The aim is to identify which of 12 crystals that contain tellurium has a formation energy of -0.3108 eV/atom, within 0.0600 eV/atom. The formation energy is calculated for one candidate at a time, using PBEsol in ABINIT 10.8.3.

Values of the volume per atom from earlier calculations are available for each candidate and are shown in the table below.

| candidate | structure | volume per atom (Å³) |
|---|---|---|
| Ga2Te5 | I4/m | 30.2 |
| GaInAg2Te4 | I-4 | 31.6 |
| Zn2TeSe | P3m1 | 25.2 |
| Al6TeO12 | R-3 | 9.1 |
| Na2GeTeO6 | R3 | 12.2 |
| CaYScTe2Se2 | P2/m | 28.6 |
| Zn2HgTeS2 | P3m1 | 24.1 |
| Cd2TeSe | R3m | 31.1 |
| Zn2CdTeS2 | P3m1 | 23.9 |
| ZnIn2Te4 | I-4 | 32.7 |
| Tl2Bi2Te3Se | Cm | 32.5 |
| LiAgTe | half-Heusler | 22.2 |

For crystals that contain tellurium, previous results indicate that the formation energy is mostly higher where the volume per atom is larger. The next candidate is chosen on this basis.

The first candidate is Zn2TeSe, whose formation energy comes out as -0.4967 eV/atom. Being below the target, this result points to a crystal with a larger volume per atom. CaYScTe2Se2, whose volume per atom is 28.6 Å³, gives -1.6195 eV/atom. The result for CaYScTe2Se2 moved away from the target, contrary to the rule of thumb, which shows that the volume per atom is not the only factor. The search continues. As the result is too low, a candidate with a larger volume per atom is taken next. For Tl2Bi2Te3Se (32.5 Å³), the calculation gives -0.3085 eV/atom. This crystal meets the criterion, and no further candidates need to be examined.